# H11C23S2O2F5 (P-1): adjusting pressure to reach a chosen density

We determine the pressure for which the density of H11C23S2O2F5 (P-1) equals 1.812 g/cm³ within 0.009 g/cm³, and we do so by running rVV10 calculations in the unnamed code. For this question, the available settings are 0, 0.5, 1, 1.5 and 2 GPa, and we cannot compute any values in between.

We begin with a run at 0 GPa, which gives 1.759 g/cm³.

So far the result is too low. We know that pressure raises the density. This points to 1 GPa, which yields 1.860 g/cm³.

The last two runs suggest, by a straight line, that the target lies at about 0.52 GPa. We therefore run at 0.5 GPa, the closest available choice, and get 1.814 g/cm³.

The result falls within the tolerance, so no further run is needed.